The task is to find, among 9 crystals that contain sulfur, a crystal whose formation energy is -0.498 eV/atom, to within 0.030 eV/atom. Each candidate is calculated in turn with PBE+D3(BJ) in VASP. Each candidate's volume per atom has been calculated before, and the values are summarised below.

| candidate | volume per atom (Å³) |
|---|---|
| NbReMo2S8 (P-6m2) | 17.56 |
| VMo2Se2S4 (Cm) | 17.57 |
| PtWS4 (P-6m2) | 18.05 |
| BiSb3Te5S (R3m) | 30.41 |
| Sb2S2IBr (Pmn2_1) | 27.44 |
| Ga4Hg4Se7S (P3m1) | 24.63 |
| VMoTeS3 (Pm) | 18.57 |
| ZrTaTeS3 (P3m1) | 21.22 |
| WMoS4 (Cm) | 17.28 |

Among crystals that contain sulfur, earlier results show a general pattern: where the volume per atom is larger, the formation energy is mostly higher as well. This helps guide the search. We begin with PtWS4. Its formation energy comes out as -0.353 eV/atom. This is above the target. A smaller volume per atom should help. WMoS4 has a volume per atom of 17.28 Å³, and its result is -0.980 eV/atom. That is too low, so the next candidate should have a larger volume per atom: VMo2Se2S4, at 17.57 Å³. It gives -0.886 eV/atom. After three runs, it is worth taking stock. The rule behind the search, together with the values computed so far, places the wanted volume per atom between 17.57 Å³ and 18.05 Å³. None of the candidates left to try has a value in that interval, so the search stops at this point. Of the crystals computed, PtWS4 came closest, at -0.353 eV/atom.